## The ionisation energy of In2WO6 (P4_2/mnm) and the thickness of a film with (001) faces needed to reach a given value

For In2WO6 (P4_2/mnm), we look for the thickness of a film with (001) faces that brings the ionisation energy to 4.807 eV, allowing a deviation of 0.020 eV, and we do so by running WC calculations in SIESTA. The starting point for these calculations was a set of structures already relaxed with PBE. We should keep in mind that runs are possible only at 4.8, 9.6, 14.5 and 19.3 Å.

Starting at 14.5 Å, we obtain 4.636 eV. This is too low, and a single run does not tell us which way to move, so we make a second run at 4.8 Å. It gives 5.045 eV. With the target enclosed by the runs at 4.8 Å and 14.5 Å, we choose 9.6 Å, which lies between them, and the calculation gives 4.811 eV. The result therefore lies close enough to the target of 4.807 eV, and we stop after three runs.